Our aim is an in-plane stress of 1.312 GPa for KHF2 (I4/mcm), within 0.200 GPa, by choosing the biaxial strain in the (110) plane. We find the right setting through LDA calculations done with VASP. Only the following settings can be computed: -2.4, -1.2, +1.2 and +2.4 %.

A first run at -2.4 % gives a value of -2.005 GPa. We know that more stretching needs more tensile stress. With the current value too low, this points to -1.2 % as the next setting, and the run there gives -0.971 GPa. A linear estimate from the last two runs points to about +1.4 %. The nearest setting we can use is +1.2 %, and it gives 0.908 GPa. That step helped, though not enough, so we continue to +2.4 %. The result there is 1.746 GPa. The search ends without a matching setting. The settings +1.2 % and +2.4 % are neighbours, and the target of 1.312 GPa lies between their results, but neither result falls within the tolerance. The closer of the two is +1.2 %, with 0.908 GPa. A straight line between the two results would reach the target at about +1.8 %.

For reference, here are all of these runs again, in the order in which they were made.

```
strain (%),in-plane stress (GPa)
-2.4,-2.005
-1.2,-0.971
1.2,0.908
2.4,1.746
```